The biaxial strain in the (0001) plane required for a chosen mean nearest-neighbour distance in NbMoTeSe3 (P3m1)

The problem is to find the biaxial strain in the (0001) plane at which the mean nearest-neighbour distance of NbMoTeSe3 (P3m1) reaches 2.602 Å, within 0.001 Å. Calculations with rev-vdW-DF2 in VASP are used to answer it. Only the settings -1, 0, +1 and +2 % may be used for runs. Intermediate values are not accessible.

A first calculation at 0 % gives a value of 2.608 Å.

As the value found so far is too high and stretching a crystal usually moves its atoms apart, the search continues with -1 %. The result at this setting is 2.602 Å.

The result therefore meets the target within the tolerance. In total, two runs were needed.